**Finding the pressure that gives SnPbTeSe (P4/mmm) the density I want**

The aim is to locate the pressure for which the density of SnPbTeSe (P4/mmm) comes to 7.823 g/cm³ within 0.030 g/cm³, using LDA in GPAW 26.7.0. Only 0, 1, 2, 3 and 4 GPa are available as settings for the runs.

The search begins at 0 GPa, which gives 7.611 g/cm³.

At this point the result is too low. We know that pressure raises the density, so the search moves to 1 GPa, and that run gives 7.749 g/cm³.

From a straight line through the last two runs, the target should be met at around 1.5 GPa. The closest setting is 2 GPa, and it gives 7.880 g/cm³.

Both 1 GPa and 2 GPa were run, and the target of 7.823 g/cm³ sits between their results, but neither is close enough to count. Of the two, 2 GPa is closer at 7.880 g/cm³. Drawing a straight line between the two results gives an estimate of about 1.6 GPa.